The task is to find the share of As replaced by P at which the lattice parameter c of AlInBiAs (R3m) reaches 7.5964 Å, within 0.0060 Å. This is determined by calculations with PET-OMat-S+D3(BJ) in UPET 0.3.1. Settings other than 0, 33.3, 66.7 and 100 % cannot be run.

At 66.7 %, the calculated value is 7.5117 Å. The result falls short of the target. A second run at 0 %, needed to establish the direction, yields 7.5980 Å. This is within the tolerance, and the search ends. Interpolated between the calculated settings, the point at which the value equals 7.5964 Å lies at about 1.2 %.